This entry records the search for the biaxial strain in the (11-20) plane at which the volume per atom of IrRu3 (P-3m1) reaches 13.97 Å³, within 0.04 Å³. Each run is a PET-OMat-S calculation performed in UPET. Calculations are available only at the following settings: -2, -1, 0, +1 and +2 %.

A first calculation at -2 % returns 13.61 Å³. So far the result is too low. It is known that stretching a crystal usually gives it more volume. The search therefore moves to -1 %, which yields 13.78 Å³.

A linear estimate based on the last two results places the target near +0.1 %. The closest setting that can be used is 0 %, and it yields 13.96 Å³. The deviation from the target is within the tolerance, and the search stops here.